**A wanted density and where to find it among crystals that contain tungsten**

Our task is to find, among 12 crystals that contain tungsten, a crystal with a density of 4.1 g/cm³, within 0.2 g/cm³. Each candidate is calculated in turn with rev-vdW-DF2, using VASP.

As a guide, the following table gives the known mean atomic mass of each candidate.

```
candidate  structure  mean atomic mass (u)
ReW2S6            Cm                    83
TaW2MoS8        Pmm2                    75
V2W2Te7Se       P3m1                   120
PtWSe2S2        P3m1                   100
TaW3S8          Imm2                    82
Au2WS4          Ima2                   101
Re3WTe8         Imm2                   147
Ta2W2Se7S       P3m1                   110
WMoSe4            Cc                    99
W2Mo2Se7S       P3m1                    95
Hf2WSiO8        P3m1                    58
WSnSeS3         P3m1                    80
```

For crystals that contain tungsten, earlier results suggest that the mean atomic mass and the density tend to rise together: a higher mean atomic mass mostly comes with a higher density. This helps us choose among the candidates.

1. We start with W2Mo2Se7S, whose density comes out as 7.8 g/cm³.
2. Since the result is too high, Hf2WSiO8 comes next. Its mean atomic mass of 58 u is lower. The calculation gives 3.8 g/cm³.
3. Since the value is too low, the search turns to a higher mean atomic mass, choosing TaW2MoS8 (75 u). It gives 6.9 g/cm³.

So the search comes to an end without finding the crystal. If the guiding rule holds, its mean atomic mass ought to lie between 58 u and 75 u, and the results gathered so far agree with that, but no candidate we have not yet tried has a mean atomic mass in this range. The closest value we obtained was 3.8 g/cm³, for Hf2WSiO8.